### Solution: choosing the strain along a shortest lattice vector under uniaxial stress that gives InSe (single layer) its wanted minimum direct gap

Problem: at which strain along a shortest lattice vector under uniaxial stress does the minimum direct gap of InSe (single layer) reach 2.056 eV, within 0.008 eV? Calculations with r2SCAN in VASP answer this. Results can be obtained for -0.8, 0, +0.8 and +1.6 %, and for no other settings.

Run one is made at 0 % and gives 2.007 eV. Since the value is too low and a single run gives no direction, a second run follows at +1.6 %, with 1.897 eV. By a linear estimate from the last two runs, the target lies near -0.71 %. The closest setting available, -0.8 %, gives 2.060 eV. Since this lies within the tolerance of the target value, no further runs are needed.

Listed below, in order of execution, are the runs described so far.

```
strain (%)  minimum direct gap (eV)
0                             2.007
1.6                           1.897
-0.8                          2.060
```